### Screening films with (111) faces for a target maximum atomic spin moment

There are 12 films with (111) faces. We need one with a maximum atomic spin moment of 3.201 μB within 0.100 μB. Each candidate is run separately with PBE in SIESTA 5.4.2.

Earlier calculations give the density of states near the Fermi level of each candidate:

```
candidate,crystal structure,film,DOS within 0.2 eV of the Fermi level (states/eV per atom)
AlNi6Pt(111),–,"8 Å, Al at the surface",1.45
Fe2Ni3Pt3(111),–,"8 Å, Pt at the surface",0.75
Ni(111),fcc,8.1 Å,1.80
Ni2Cu(111),–,"12 Å, Cu at the surface",1.29
MnNi6Pt(111),–,"8 Å, Mn at the surface",1.27
Fe2Ni3Pd3(111),–,"8 Å, Pd at the surface",0.74
Ni2Pd(111),–,"12 Å, Pd at the surface",1.48
Co2Ir4P3(111),–,"10 Å, Co at the surface",0.89
FeNi3(111),Cu3Au type,8.2 Å,0.84
CoRh(111),–,"8 Å, Rh at the surface",1.39
Fe3Pd(111),Cu3Au type,8.6 Å,1.20
Ni2Cu3(111),–,"10 Å, Ni at the surface",1.00
```

The choice follows a trend seen in earlier results. For films with (111) faces, those with a higher density of states near the Fermi level mostly have a smaller maximum atomic spin moment.

The first run is on AlNi6Pt(111). It gives 0.495 μB. The result is below target. We move to a lower density of states near the Fermi level and pick Fe2Ni3Pt3(111) (0.75 states/eV per atom). Result: 3.039 μB. Below target. Next candidate: Fe2Ni3Pd3(111), whose density of states near the Fermi level is lower at 0.74 states/eV per atom. Result: 3.171 μB. The target was 3.201 μB. This crystal meets it, so the search stops.